### Finding the biaxial strain in the (001) plane that gives CoIrSi2 (P2_1) a target density

We looked for the biaxial strain in the (001) plane that brings the density of CoIrSi2 (P2_1) to 10.461 g/cm³ (tolerance 0.020 g/cm³), calculating with MACE-MPA-0+D3(BJ) in MACE. We can carry out calculations at 0, +1.2, +2.4 and +3.6 %, and at no other settings.

The first run, at 0 %, gives 10.818 g/cm³. At this stage the value is too high. Given that stretching a crystal usually lowers its density, the next setting is +2.4 %, at 10.591 g/cm³. Drawing a straight line through the last two results suggests about +3.8 %. The nearest setting we can use is +3.6 %, giving 10.466 g/cm³. That meets the tolerance, and the search finishes after three runs.